Target: minimum direct gap of ZrHf3O8 (P-42m) equal to 4.31 eV, within 0.01 eV. The biaxial strain in the (001) plane needed is found from PW91 calculations in ABINIT. Relaxation of the structures had been done with PBEsol in advance. Only the settings -0.5, 0, +0.5 and +1 % are available for calculation.

The first run is made at 0 %. Result: 4.52 eV. Result too high. A second setting, +0.5 %, is tested to fix the direction. It gives 4.43 eV.

A straight line through the last two runs reaches the target at about +1.17 %. The nearest available setting, +1 %, gives 4.31 eV. This falls within the tolerance, so no further settings were tried.